A crystal with a volume per atom of 43.3 Å³, within 1.0 Å³, is sought among 14 crystals of three elements. One candidate at a time is calculated with PBE in the unnamed plane-wave code. For all candidates, the mean atomic mass is known in advance, as listed below.

<table>
<tr><th>candidate</th><th>structure</th><th>mean atomic mass (u)</th></tr>
<tr><td>Ca4AlTl</td><td>F-43m</td><td>65.28</td></tr>
<tr><td>Cs3Sc2I9</td><td>P6_3/mmc</td><td>116.48</td></tr>
<tr><td>Rb3YP2</td><td>Ibam</td><td>67.88</td></tr>
<tr><td>As3TeF</td><td>P-6m2</td><td>74.27</td></tr>
<tr><td>CaGeF4</td><td>Immm</td><td>31.45</td></tr>
<tr><td>Be3TeSe2</td><td>I4mm</td><td>52.10</td></tr>
<tr><td>Al3BAs4</td><td>I-42m</td><td>48.93</td></tr>
<tr><td>Cd2BiO2</td><td>P6mm</td><td>93.16</td></tr>
<tr><td>Al2BAs3</td><td>I-4m2</td><td>48.26</td></tr>
<tr><td>HfSiO4</td><td>I4_1/amd</td><td>45.10</td></tr>
<tr><td>Mg5ZrN2</td><td>P6/mmm</td><td>30.10</td></tr>
<tr><td>CsPbBr3</td><td>cubic perovskite</td><td>115.96</td></tr>
<tr><td>AlBO2</td><td>P4/mmm</td><td>17.45</td></tr>
<tr><td>ZrTlF3</td><td>cubic perovskite</td><td>70.52</td></tr>
</table>

Among crystals of three elements, a higher mean atomic mass mostly goes with a larger volume per atom. This is known from earlier results. We use it to choose the next candidate.

1. The first candidate is Al3BAs4, with a volume per atom of 20.8 Å³.
2. Since the value is too low, CsPbBr3 is taken next for its higher mean atomic mass of 115.96 u. The result is 43.3 Å³.

The crystal therefore meets the target. No further candidates were examined.